Goal: one of 13 crystals of four elements with a bulk modulus of 64.28 GPa, within 5.00 GPa. Candidates are calculated singly with MACE-MPA-0+D3(BJ) in MACE 0.3.16. Earlier calculations provide the formation energy for all candidates, as follows.

```
candidate,formation energy (eV/atom)
ScNbGe2O8 (I-4m2),-2.4507
Zn3BeCd4S8 (Pm),-0.7571
YAlGaN3 (Cm),-1.2608
ZnSnAsP (I2_12_12_1),-0.1553
YSc3InN5 (R3m),-1.5807
Y2SiGeO7 (Cm),-3.1373
Ga2In2Sb3As (R3m),-0.0975
Y2GaInO6 (R3),-2.7790
Ga2In2SbAs3 (Pm),-0.1862
ZnAl4CdO8 (F-43m),-2.7319
W2MoSe2S4 (Cm),-0.8443
GaIn4Sb3As2 (Cm),-0.1017
La2YCu3O6 (C2/m),-2.4605
```

Earlier results for crystals of four elements show that those with a higher formation energy mostly have a smaller value of bulk modulus. I use this to choose the next candidate.

For GaIn4Sb3As2, the first candidate, the bulk modulus comes out as 48.62 GPa. Too low, so I move to a lower formation energy and pick Ga2In2SbAs3 (-0.1862 eV/atom). The result is 57.01 GPa. That is too low, so I take a crystal with a lower formation energy next: W2MoSe2S4, whose formation energy is -0.8443 eV/atom. It gives 72.30 GPa. A linear estimate from the last two results gives a formation energy of roughly -0.4991 eV/atom. The closest remaining candidate is Zn3BeCd4S8 (-0.7571 eV/atom), which yields 66.37 GPa. That matches the target of 64.28 GPa within the tolerance, and I stop after four runs.